Question: at which share of I replaced by Cl does the volume per atom of MgI2 (CdI2 type) reach 24.535 Å³, within 0.600 Å³? Answered by calculations with rev-vdW-DF2 in VASP. The admissible settings are 0, 16.7, 83.3 and 100 %, and no others.

First result, at 100 %, is 22.123 Å³. Since the first run already sat at an end of the range and came out too low, every remaining candidate lies on one side of it. Next: 83.3 %. Result: 24.934 Å³. The target is 24.535 Å³, and this result is within the tolerance. Total: two runs.